The aim is to find, among 11 crystals that contain cadmium, one whose maximum zone-centre phonon frequency without LO shift is 274.8 cm⁻¹ within 9.0 cm⁻¹. Candidates are done one at a time, with LDA in SIESTA.

The mean atomic mass of each candidate is already known:

```
candidate,structure,mean atomic mass (u)
CdPbTeSe,R3m,132
InCd3,Cu3Au type,113
CdTe,wurtzite,120
CsCd4P3,R-3m,84
LiCdN,half-Heusler,44
CdCu2GeSe4,I-42m,79
Zn2CdTe3,I-4m2,104
Al2CdS4,spinel,42
CdTe,P3_121,120
MgCdTe2,P3m1,98
CdGeSe,P3m1,88
```

Among crystals that contain cadmium, those with a higher mean atomic mass mostly have a lower maximum zone-centre phonon frequency without LO shift. Earlier results show this. The search uses it.

1. The search starts with MgCdTe2, whose maximum zone-centre phonon frequency without LO shift is 264.3 cm⁻¹.
2. The result lies below the target. Next is CdGeSe, with a lower mean atomic mass of 88 u. It gives 176.6 cm⁻¹.
3. CdGeSe moved the result the wrong way despite its mean atomic mass. The mean atomic mass does not decide everything. The search continues. To bring the value up, we select LiCdN, whose mean atomic mass of 44 u is lower, and obtain 365.0 cm⁻¹.
4. The result lies above the target. Next is CdCu2GeSe4, with a higher mean atomic mass of 79 u. It gives 268.7 cm⁻¹.

This is the crystal that was sought. The search ends.